We have 13 crystals of space group P3m1 and want one whose density is 6.8 g/cm³, give or take 0.2 g/cm³. The density is calculated with UPET 0.3.1 at the PET-OMat-S level, one crystal at a time.

We can make use of the mean atomic mass, which is known for every candidate and given in this table.

```
candidate,mean atomic mass (u)
In4Ag3Au,122.48
Al4Ni3Cu2Ir,60.33
LiPSO,21.49
CuPd2Sb,99.54
ZnCd2Te2Se,104.06
Pt2RhIr,171.32
PtSnPb4C4,119.06
GeC5,22.11
Si4Sn3C9,36.04
Ge2SnPb3C2,113.70
MnZn3Cd2O6,47.66
Mn4Hg2SeS5,71.68
TaVMoP3,70.13
```

We can use earlier results for crystals of space group P3m1 here: those with a higher mean atomic mass mostly have a higher density, so this guides the choice. We begin with Si4Sn3C9, which gives a density of 5.0 g/cm³. Too low. Following the rule of thumb, we move to a higher mean atomic mass and try Al4Ni3Cu2Ir (60.33 u), which gives 7.2 g/cm³. A linear estimate from the last two results suggests a mean atomic mass of about 55.91 u. Among those left, MnZn3Cd2O6 is nearest at 47.66 u. Its result is 5.6 g/cm³. Here the search finishes, and it has not turned up the crystal we wanted. Based on our results and on the rule used to choose candidates, a mean atomic mass between 47.66 u and 60.33 u would be expected, but none of the candidates still untried has one. Of everything we computed, Al4Ni3Cu2Ir's value of 7.2 g/cm³ was the closest.